We seek the share of Se replaced by S at which Zn2AlAgSe4 (I-42m) has a mean nearest-neighbour distance of 2.434 Å, to within 0.006 Å, and determine it with PBEsol calculations in the unnamed code. Only a discrete set of settings can be examined here, namely 0, 25, 50, 75 and 100 %.

A first calculation at 75 % yields 2.323 Å. This is too low, and a single run does not tell us in which direction to move, so a second run is made at 100 %. It gives 2.307 Å. The result moved away from the target, so the next run lies on the opposite side, at 50 %. It gives 2.347 Å. The direction was right but the distance too small. The next run, at 25 %, gives 2.361 Å. The step was in the right direction but too short. A run further on, at 0 %, gives 2.436 Å. The target of 2.434 Å is thus met within the tolerance, and the search ends.